The biaxial strain in the (001) plane at which the strain normal to the plane of AlGa2Sb3 (C2/m) reaches -1.164 %, within 0.200 %, was sought by calculations at the r2SCAN level with VASP 6.6.1. For this search, computations are limited to the settings -2, -1, +1 and +2 %.

The search was started at -1 %. The result was 0.835 %.

So far the result is too high. It is known that a crystal that is stretched in a plane usually gets thinner across it. Accordingly, +1 % is chosen as the next setting, and -0.673 % is obtained.

A linear estimate from the two most recent runs gives about +1.7 %. Since +2 % is the nearest available setting, it was used. The result was -1.239 %.

The target of -1.164 % is thus met within the tolerance, and the search is ended after three runs.